The aim is to find, among 9 crystals of space group P-62m that contain sulfur, one with a formation energy of -1.139 eV/atom, within 0.070 eV/atom. Candidates are calculated one after the other with PBE in CP2K 2026.2. Previous calculations provide the following mean nearest-neighbour distance for the candidates.

```
candidate  mean nearest-neighbour distance (Å)
Re3Sb2S3                                2.5222
Hf3Bi2S3                                2.6450
Re3S3N2                                 2.2499
NaS                                     2.5409
Hf3As2S3                                2.5788
LiY3Se2S3                               2.5084
Re3As2S3                                2.4357
LiY3Te2S3                               2.5655
Re3P2S3                                 2.3638
```

Among crystals of space group P-62m that contain sulfur, a larger mean nearest-neighbour distance has mostly gone with a lower formation energy in earlier results. The search uses this as a guide.

Run 1: NaS, with a formation energy of -0.848 eV/atom.

This is too high, so the next candidate has a larger mean nearest-neighbour distance: Hf3As2S3, with 2.5788 Å. It gives -1.174 eV/atom.

This matches -1.139 eV/atom within the tolerance. The search ends here.